### Screening crystals of space group P2_1/c for a chosen band gap

The problem is to find which of 10 crystals of space group P2_1/c has a band gap of 0.576 eV, within 0.090 eV. The band gap is calculated with r2SCAN+D3(BJ) in VASP 6.6.1, for one candidate at a time. The mean nearest-neighbour distance of each candidate is known from earlier calculations and is listed in the following table.

```
candidate  mean nearest-neighbour distance (Å)
ZrSe2                                   2.6702
H2C3S2                                  1.3067
MnC2O6                                  1.3507
TeH3CCl3                                1.7493
SiS2                                    2.1262
P2Se3                                   2.2821
Te3Cl2                                  2.5875
Se                                      2.3378
S3Cl2                                   2.0949
AuTeI                                   2.6652
```

Earlier results for crystals of space group P2_1/c show that those with a larger mean nearest-neighbour distance mostly have a smaller band gap. This guides the choice of the next candidate. Starting with AuTeI, we obtain 1.113 eV. This is too high, so a crystal with a larger mean nearest-neighbour distance is taken next: ZrSe2, with a mean nearest-neighbour distance of 2.6702 Å. It gives 0.623 eV. This meets the requirement, and the search is complete after two runs.